The question addressed here is what share of Se replaced by S gives CdSe (zinc blende) a band gap of 0.610 eV, within 0.030 eV. It is answered by a sequence of PBEsol calculations in SIESTA. Calculations are available only at the following settings: 0, 25, 50, 75 and 100 %.

A first calculation at 100 % returns 1.186 eV.

At the extreme setting used first, the value was too high. This leaves only the settings on one side to be tried. The run at 50 % gives 0.835 eV.

From the last two runs, a linear estimate puts the target at about 18 %. Of the settings available, 25 % lies closest, and there the result is 0.722 eV.

A linear estimate based on the last two results places the target near 0 %. The closest setting that can be used is 0 %, and it yields 0.614 eV.

The deviation from the target is within the tolerance, and the search stops here.